**Picking one of the crystals that contain lanthanum by its volume per atom**

We have 15 crystals that contain lanthanum. We want one with a volume per atom of 21.32 Å³, give or take 0.30 Å³. Each candidate is calculated separately with PW91 in SIESTA 5.4.2. For each candidate, the mean atomic mass is already known. Here it is:

```json
[
  {"candidate": "LaTiSO2", "structure": "P4/mmm", "mean atomic mass (u)": 50},
  {"candidate": "Li3LaAg4", "structure": "Im-3m", "mean atomic mass (u)": 74},
  {"candidate": "RbLaCuO3", "structure": "Imm2", "mean atomic mass (u)": 56},
  {"candidate": "BaLa2TiO6", "structure": "R32", "mean atomic mass (u)": 56},
  {"candidate": "La2O3", "structure": "P-3m1", "mean atomic mass (u)": 65},
  {"candidate": "LaCu5", "structure": "P6/mmm", "mean atomic mass (u)": 76},
  {"candidate": "LaI3", "structure": "P6_3/m", "mean atomic mass (u)": 130},
  {"candidate": "SrLaFeO4", "structure": "Cmcm", "mean atomic mass (u)": 49},
  {"candidate": "LaLuO3", "structure": "R-3c", "mean atomic mass (u)": 72},
  {"candidate": "LaNbCoAu", "structure": "Amm2", "mean atomic mass (u)": 122},
  {"candidate": "LaVN2F2", "structure": "Imma", "mean atomic mass (u)": 43},
  {"candidate": "LaZnPt2", "structure": "P4/mmm", "mean atomic mass (u)": 149},
  {"candidate": "LiLaTi2O6", "structure": "P4/mmm", "mean atomic mass (u)": 34},
  {"candidate": "LaClO", "structure": "P4/nmm", "mean atomic mass (u)": 63},
  {"candidate": "La4HfTi3O14", "structure": "R-3m", "mean atomic mass (u)": 50}
]
```

Earlier results for crystals that contain lanthanum show a trend. Those with a higher mean atomic mass mostly have a larger volume per atom. We use this to guide the choice. We calculate LaI3 first and get 39.59 Å³. Above target. We go to LiLaTi2O6, with its lower mean atomic mass of 34 u, and get 11.85 Å³. Use the last two results for a linear estimate. It gives a mean atomic mass near 67 u. The best match left is La2O3, at 65 u, which gives 16.69 Å³. The result is too low, so the next mean atomic mass should be higher. LaCu5 has 76 u. It gives 15.80 Å³. That is a step back. LaCu5 moved away from the target, against the trend. So the mean atomic mass alone does not decide it. We fell short. So we pick LaNbCoAu, which has a higher mean atomic mass of 122 u. The result is 21.22 Å³. This is close enough to 21.32 Å³. So this crystal is the one we wanted.